# Finding the pressure that gives Sc6InN7 (R-3m) a chosen density

In this part I wanted to find out at which pressure the density of Sc6InN7 (R-3m) reaches 5.072 g/cm³, within 0.007 g/cm³. To answer this I ran calculations with PBEsol in VASP 6.6.1. My calculations are limited to the settings 0, 2, 4 and 6 GPa.

At 4 GPa, where I began, the value came out as 5.119 g/cm³. Because pressure raises the density, and my value was too high, I tried 0 GPa next and obtained 5.026 g/cm³. Using the last two runs for a linear estimate, I expected the target at roughly 2.0 GPa. At 2 GPa, the closest setting I had, the result was 5.073 g/cm³. That is close enough to the target of 5.072 g/cm³, and the search ended after three runs.